# Searching crystals of space group P-6m2 for a set density of states near the Fermi level

We searched 10 crystals of space group P-6m2 for a density of states near the Fermi level of 0.77 states/eV per atom within 0.05 states/eV per atom, running PBEsol in GPAW on one candidate at a time. Before these calculations, the crystal structures were relaxed with LDA. The mean atomic mass was already known for each candidate and is listed below.

```
candidate	mean atomic mass (u)
MnFe3	55.62
Hf2Nb3N5	70.57
TaCu2BrN2	69.33
VCu2BrN2	47.66
GaInCo4	70.05
InTlCo4	92.49
Pd9Re	114.40
Ru9Re	109.58
Al6NiCu	35.52
Ti2Nb3N5	44.45
```

For crystals of space group P-6m2, a higher mean atomic mass had mostly come with a higher density of states near the Fermi level in earlier results, so the search followed that trend. For the first candidate, Pd9Re, the density of states near the Fermi level came out as 1.75 states/eV per atom. The result was above the target, so TaCu2BrN2 came next, at a lower mean atomic mass of 69.33 u. It gave 0.73 states/eV per atom. With this result the crystal was identified, and the search was complete.